# Selecting from crystals with the half-Heusler structure by density of states near the Fermi level

This entry records a search among 10 crystals with the half-Heusler structure for one with a density of states near the Fermi level of 0.71 states/eV per atom, within 0.03 states/eV per atom. Candidates are calculated one after another with MS2, using GPAW. Before these calculations, the structures had been relaxed using PBEsol. Known values of mean atomic mass for the candidates are as follows.

```
candidate  mean atomic mass (u)
NbNiSi                       60
TaNiSi                       89
CdCuSb                       99
IrMoSi                      105
TiNiSb                       76
CdAgSb                      114
VNiSi                        46
CoMoSi                       61
CdHgSb                      145
CdAuSb                      144
```

In earlier results for crystals with the half-Heusler structure, those with a higher mean atomic mass have mostly had a lower density of states near the Fermi level. This trend, which holds for crystals with the half-Heusler structure, is used to guide the choice.

The search starts with VNiSi, which gives 1.07 states/eV per atom.

The value is above the target. The next candidate has a higher mean atomic mass: TaNiSi, at 89 u, which gives 0.69 states/eV per atom.

With this result the crystal sought has been found, and the search ends.